To see where the minimum optical phonon frequency of BP (wurtzite) comes to 176.5 cm⁻¹ within 0.8 cm⁻¹, I varied the pressure and calculated each case with PET-OMAD-S in UPET. Runs are possible only at 0, 4, 8 and 16 GPa.

Starting at 0 GPa, I got a value of 189.8 cm⁻¹. The value from my first run was too high, and that run had used the last setting available in that direction. That left one side only, so I tried 8 GPa and got 178.4 cm⁻¹.

Still not far enough, so I pushed on to 16 GPa, which gave 174.4 cm⁻¹. I ended without a setting that works. 8 GPa and 16 GPa are adjacent settings whose results bracket 176.5 cm⁻¹, yet both miss the tolerance. 8 GPa comes closest at 178.4 cm⁻¹, and interpolating linearly puts the target near 11.8 GPa.